Looking for the right formation energy among crystals that contain boron

Goal: find, among 16 crystals that contain boron, a crystal with a formation energy of -0.2446 eV/atom, within 0.0600 eV/atom. We run PBE+D3(BJ) in GPAW 26.7.0 on one candidate at a time. For each candidate, the volume per atom is already known from earlier calculations, as shown in the table.

```
candidate  structure  volume per atom (Å³)
AlB5P6          Amm2                16.345
AlB5P6         P-6m2                17.017
B2PN            Pmm2                11.920
AlB3As4        P-6m2                19.794
B4As2PN         Pmm2                14.720
AlBSbAs         Pmm2                20.492
AlBSb2         P-6m2                28.991
AlB5N6           R32                 9.420
AlB5As6        P-6m2                19.068
ScB3N4          Pmm2                 9.903
AlB3N4          Pmm2                 9.844
Ba3B        P6_3/mcm                46.473
ScGaBAs3      P6_3mc                16.802
AlGaBAs3      P6_3mc                17.833
GaB3P4         P-43m                13.597
ScB3N4         P-6m2                10.554
```

Looking at earlier results for crystals that contain boron, we see that a larger volume per atom usually comes with a higher formation energy. That tells us where to look.

Starting with AlBSbAs, the result is 0.1921 eV/atom.

Since the result is above the target, we pick GaB3P4 with its smaller volume per atom of 13.597 Å³. That gives -0.2089 eV/atom.

This one meets the target of -0.2446 eV/atom within the tolerance, which makes it the crystal we were after.